Finding the biaxial strain in the (11-20) plane at which Mn2TeSe (P-6m2) reaches a target strain normal to the plane

The question here is at which biaxial strain in the (11-20) plane the strain normal to the plane of Mn2TeSe (P-6m2) reaches 0.8 %, within 0.1 %. Calculations with PBE in GPAW 26.7.0 are used to answer it. Only the settings -1, -0.5, +0.5 and +1 % were available for the runs.

A first run is made at +0.5 % and gives -0.5 %.

It is known that a crystal that is stretched in a plane usually gets thinner across it. With the present value too low, the next run therefore uses -1 %, which yields 0.9 %.

Since this result is close enough to the target of 0.8 %, the search ends.

Interpolating between the runs gives about -0.893 % as the setting for exactly 0.8 %.